Using PBEsol in GPAW 26.7.0, we calculate the band gap of 10 crystals of space group Cm that contain sulfur one by one until we find a band gap of 1.357 eV within 0.070 eV. Before starting, it helps to collect what earlier calculations tell us about the formation energy of each candidate:

| candidate | formation energy (eV/atom) |
|---|---|
| Zn4SeS3 | −0.78 |
| Pt2Se3S | −0.40 |
| Sn4TeSe2S5 | −0.36 |
| Zn5CdSe3S3 | −0.71 |
| Zn4Pb4SeS7 | −0.60 |
| Zr2Sn2Te3SeS4 | −0.77 |
| SnPbTeS | −0.40 |
| CsK3S6 | −0.85 |
| Na2CdSnSe3S | −0.69 |
| GaCuHg2Se3S | −0.35 |

What we know from crystals of space group Cm that contain sulfur is that a higher formation energy tends to come with a smaller band gap. The choice of candidates follows from this.

1. Our first candidate, Sn4TeSe2S5, gives 0.000 eV.
2. With the value too low, the next choice is Zn5CdSe3S3, which has a lower formation energy of −0.71 eV/atom and gives 1.361 eV.

This is the crystal that meets the target of 1.357 eV, so the search is complete.